This search seeks the biaxial strain in the (0001) plane for which CaLiGaAs2 (P3m1) has a volume per atom of 20.3 Å³, with a tolerance of 0.1 Å³. Each run is a PBE+D3 calculation performed in VASP 6.6.1. Within this study, a crystal can be evaluated at -3.6, -2.4, -1.2 and 0 % only.

Starting at −1.2 %, one obtains 20.7 Å³. So far the value is too high. It is known that stretching a crystal usually gives it more volume. The search therefore moves to −3.6 %, and the result is 20.0 Å³. A linear estimate from the two latest runs gives approximately −2.6 %. The nearest available setting is −2.4 %, where the result is 20.3 Å³. This is within the tolerance around the target, and no further runs are needed. The search required three runs in total.